# Locating the strain along [1-100] under uniaxial stress that yields a desired Fermi velocity for Al2Cu (CdI2 type)

This section locates the strain along [1-100] under uniaxial stress at which the calculated Fermi velocity of Al2Cu (CdI2 type) equals 10.021 ×10⁵ m/s, within 0.005 ×10⁵ m/s. All runs use PBEsol in GPAW. Only the settings 0, +0.5, +1 and +1.5 % are admissible for the calculations.

At 0 %, the initial calculation yields 10.069 ×10⁵ m/s.

The first run used a setting at one end of the available range and gave a value above the target, so only settings on one side remain. The next run, at +0.5 %, gives 10.058 ×10⁵ m/s.

The step was too small, though correctly directed. The next run, at +1 %, gives 10.022 ×10⁵ m/s.

No further adjustment is required, as this result meets the tolerance.

All runs described above are listed below in the order performed.

| strain (%) | mean Fermi velocity (×10⁵ m/s) |
|---|---|
| 0 | 10.069 |
| 0.5 | 10.058 |
| 1 | 10.022 |